Here I looked for the biaxial strain in its plane that gives WS2 (single layer) a mean nearest-neighbour distance of 2.410 Å, allowing a deviation of 0.002 Å. All runs used Stillinger-Weber in LAMMPS. Keep in mind that we can only run the calculations at -0.8, 0, +0.8 and +1.6 %, so the answer has to be one of those settings.

A first run at +0.8 % gives 2.400 Å. The current result is too low, and stretching a crystal usually moves its atoms apart. Putting those two together, the next setting to try was +1.6 %. It gave 2.410 Å. This is close enough to the target of 2.410 Å, and the search ends after two runs.